**A search of crystals of space group P3m1 for a target effective hole mass**

Our question is which of 12 crystals of space group P3m1 has an effective hole mass equal to 0.425 mₑ, within a tolerance of 0.040 mₑ. We answer it by calculating one candidate at a time, with LDA in FLEUR. These calculations start from crystal structures that had been relaxed with rev-vdW-DF2. Earlier calculations have already given the band gap of every candidate. These values are collected in the following table.

```
candidate   band gap (eV)
PtSnS4                0.6
CdPb2I6               1.8
GeBi3SbTe7            0.3
WMoSe3S               0.8
Ca3SnCl8              2.4
GeBi3SbS7             0.4
ScGe2SbTe5            0.4
HfSn2SeS5             0.5
ScGe2SbS5             0.7
CdPb2Br6              2.1
PtAsF                 0.4
Zn2PbTe3              0.7
```

Within crystals of space group P3m1, earlier results show that the effective hole mass is mostly larger when the band gap is larger. This observation guides the choice that follows.

Our starting candidate is GeBi3SbTe7, whose effective hole mass is found to be 0.081 mₑ. We are below the target, so we look for a larger band gap. The choice falls on HfSn2SeS5, with 0.5 eV, which gives 0.543 mₑ. Because this is too high, the next run is for GeBi3SbS7, a crystal with a smaller band gap (0.4 eV). It yields 0.410 mₑ. With this result we have found the crystal we were looking for, and no further candidates need to be examined.